At which biaxial strain in the (001) plane does the mean nearest-neighbour distance of AlFe2Sn (Heusler) come to 2.5817 Å, within 0.0020 Å? This is answered with calculations in UPET 0.3.1, using PET-OMat-S. The only settings that can be computed are -2, -1, 0, +1 and +2 %.

The first run is at 0 %. It gives 2.5959 Å. The current value is too high. From physics, stretching a crystal usually moves its atoms apart. The search therefore moves to −1 %. This run gives 2.5866 Å. The last step helped but did not go far enough. The next run, at −2 %, goes further. It gives 2.5786 Å. Settings −2 % and −1 % sit next to each other in the range. Their results bracket the target of 2.5817 Å. Yet both are outside the tolerance. We report −2 % as the closest, with 2.5786 Å. A linear estimate between them gives about −1.6 %.